Which of the films that contain magnesium has the wanted ionisation energy

The task is to pick from 8 films that contain magnesium one whose ionisation energy is 5.63 eV, to within 0.10 eV. I run LAK calculations in VASP for one candidate after another. All structures were first relaxed with PBEsol, and I used them as they were. For each candidate I already know the band gap from earlier calculations:

```
candidate	crystal structure	film	band gap (eV)
MgO(110)	rock salt	13.4 Å	2.56
MgTe(10-10)	P6_3mc	3.9 Å	3.36
Mg2AsCl(11-20)	R3m	4.4 Å	2.04
MgWO4(001)	P2/c	4.9 Å	5.01
MgZnCd3Te5(11-20)	R3m	4.5 Å	2.55
Mg2TeS(11-20)	–	9 Å, S at the surface	3.55
Mg3ZnSn2O6(100)	–	13 Å, Sn at the surface	2.08
MgV2O6(110)	C2/m	6.5 Å	3.00
```

Among films that contain magnesium, a larger band gap has mostly gone with a higher ionisation energy in earlier results, and this guides my choice. I start with MgV2O6(110), whose ionisation energy comes out as 7.89 eV. To bring the value down I need a smaller band gap, so I calculate Mg2AsCl(11-20) (2.04 eV) and find 5.58 eV. This is the crystal I was looking for, found after two runs.